Setting strain along [001] under uniaxial stress for a target mean nearest-neighbour distance in C (diamond)

This entry seeks the strain along [001] under uniaxial stress at which C (diamond) has a mean nearest-neighbour distance of 1.5380 Å. A deviation of 0.0008 Å is accepted. The runs use AIREBO in LAMMPS. The permitted settings are -1, 0, +1 and +2 %. Runs at other settings are not possible.

A first calculation at +1 % yields 1.5442 Å. The value so far is too high. It is known that stretching a crystal usually moves its atoms apart. The next setting is chosen on the side this points to. That setting is -1 %. It gives 1.5361 Å. The results at -1 % and +1 % bracket the target. A run at 0 % lies between them. Its value is 1.5401 Å. The results for -1 % and 0 % straddle 1.5380 Å. The two settings are neighbours, so no setting lies between them. Neither result is close enough. The closest setting is -1 %, with a value of 1.5361 Å. The target would be reached at about -0.5 % on a straight line.